Search among crystals that contain selenium for a target formation energy

Search over 12 crystals that contain selenium for a formation energy of -0.476 eV/atom, within 0.040 eV/atom. Method: MACE-MPA-0+D3(BJ). Program: MACE 0.3.16. One candidate per run.

The mean atomic mass of each candidate is already known:

| candidate | mean atomic mass (u) |
|---|---|
| BiSbTe2Se (Pm) | 132.98 |
| BiSb3Se6 (Cm) | 104.81 |
| ZrHfTi2Se8 (Pmm2) | 83.10 |
| BeCd2HgSe4 (Pmm2) | 93.79 |
| Mg3Zn3SeO5 (R32) | 35.67 |
| BiSbTeSe2 (R3m) | 123.26 |
| Al2CdSe4 (spinel) | 68.89 |
| Na2Al2SeS3 (C2) | 34.39 |
| Bi4Sb4Te5SeS6 (Pm) | 111.61 |
| HfPtSe3S (Pm) | 107.09 |
| In2SeS (Pmn2_1) | 85.17 |
| Ag2HgSiTe3Se (Cm) | 113.27 |

Trend for crystals that contain selenium: higher mean atomic mass, mostly higher formation energy. Used to guide the search.

1. The first candidate is Mg3Zn3SeO5. Its formation energy is -1.824 eV/atom.
2. Too low. Next is a crystal with a higher mean atomic mass, Ag2HgSiTe3Se at 113.27 u. Result: -0.083 eV/atom.
3. A linear estimate from the last two results gives a mean atomic mass of about 95.75 u. The nearest candidate left is BeCd2HgSe4 (93.79 u). Result: -0.490 eV/atom.

That matches -0.476 eV/atom. Search done after three runs.